Which of the crystals of space group I4/mmm has the required elastic constant C11

We seek, among 9 crystals of space group I4/mmm, a crystal whose elastic constant C11 is 400 GPa to within 10 GPa. Each candidate is calculated in turn using PET-MAD-S 1.6 in UPET 0.3.1.

Values of volume per atom for the candidates, known from earlier calculations, are given in the table.

| candidate | volume per atom (Å³) |
|---|---|
| ZnHg2N2 | 15.22 |
| Cd | 22.35 |
| Sc3InN4 | 11.66 |
| Pb4P | 28.93 |
| Ag3Cl2F | 19.39 |
| In2TeS2 | 24.23 |
| Nb2VCN2 | 10.46 |
| Ag5Cl4F | 21.47 |
| V4Au5 | 15.78 |

For crystals of space group I4/mmm, earlier results indicate that the elastic constant C11 is mostly lower where the volume per atom is larger. The choice of candidates follows this trend.

A first calculation, for ZnHg2N2, yields an elastic constant C11 of 161 GPa. This is too low, so a crystal with a smaller volume per atom is tried next: Nb2VCN2, whose volume per atom is 10.46 Å³. It gives 423 GPa. From the last two results, a linear estimate gives a volume per atom of roughly 10.88 Å³. Among the candidates left, Sc3InN4 is nearest with 11.66 Å³. The result is 351 GPa. Result: no crystal found. The target was 400 GPa, and by the guiding rule the volume per atom of a suitable crystal should lie between 10.46 Å³ and 11.66 Å³. None of the candidates not yet tried has volume per atom in this interval. The nearest value obtained was 423 GPa, for Nb2VCN2.